The aim is to find, among 15 crystals of space group P4mm that contain nickel, one with a shear modulus of 59.91 GPa to within 1.00 GPa. Candidates are calculated one after another using EAM in LAMMPS 22 Jul 2025.

Each candidate's mean nearest-neighbour distance, from earlier calculations, appears in the table below.

```
candidate	mean nearest-neighbour distance (Å)
Fe2Co2NiPt	2.441
NiCu2Ag	2.575
Fe6Co6NiPt	2.449
FeCo2Ni	2.506
Fe5Co4Ni3Pt2	2.444
FeCoNiPt	2.487
CoNi2Cu	2.489
Ni2PdPt	2.528
Co2Ni3Cu3	2.498
CoNi2Pt	2.495
Co3Ni4Cu	2.493
Co2NiAg	2.526
Fe2Co3Ni3	2.507
CoNiCuPt	2.521
FeCo2Ni3	2.499
```

Guided by earlier results for crystals of space group P4mm that contain nickel, in which a larger mean nearest-neighbour distance mostly came with a lower shear modulus, the search picks its candidates accordingly. Calculation begins with Co2Ni3Cu3, which gives 66.08 GPa. Too high a result leads to CoNiCuPt, a candidate with a larger mean nearest-neighbour distance (2.521 Å). The calculation gives 56.59 GPa. The last two results, on a straight line, point to a mean nearest-neighbour distance near 2.513 Å. Among the candidates not yet calculated, Fe2Co3Ni3 (2.507 Å) lies nearest and gives 60.31 GPa. Since its value falls within the tolerance, this crystal is the one sought.